**The strain normal to the plane of TiAl (WC type) as a function of biaxial strain in the (11-20) plane**

We search for the biaxial strain in the (11-20) plane that brings the strain normal to the plane of TiAl (WC type) to -1.200 % within 0.200 %, using PBEsol in CP2K. Runs are available at -1.6, -0.8, +0.8 and +1.6 % and at no other setting.

At -1.6 %, the first calculation yields 2.508 %.

The value so far is too high. Since a crystal that is stretched in a plane usually gets thinner across it, the search moves to +0.8 %, which gives -1.072 %. That meets the target of -1.200 % within the tolerance, and the search stops after two runs.